This search determines the biaxial strain in the (001) plane that gives TaGa3 (I4/mmm) a volume per atom of 15.71 Å³ within 0.04 Å³. Each run is a PET-MAD-S 1.6 calculation in UPET. Only the following settings can be computed: -1.2, 0, +1.2 and +2.4 %.

At 0 %, the first calculation gives 15.45 Å³. The next run uses +1.2 % and gives 15.70 Å³. It was chosen because the value so far is too low and stretching a crystal usually gives it more volume. The result lies close enough to the target of 15.71 Å³, so no further run is needed.